For GeS2 (I-42d), the question is which biaxial strain in the (001) plane yields a volume per atom of 25.939 Å³ within 0.050 Å³. Calculations with PET-OMat-S, carried out in UPET, provide the answer. No settings other than -1.5, 0, +1.5 and +3 % were considered in the runs.

The first run, at 0 %, gives 25.570 Å³. The current value is too low, and the physics offers a clear guide here: stretching a crystal usually gives it more volume. Following this, the search turns to +1.5 %, where the value is 25.920 Å³. That result is close enough to the target, so no further runs are needed. In total the search took two runs.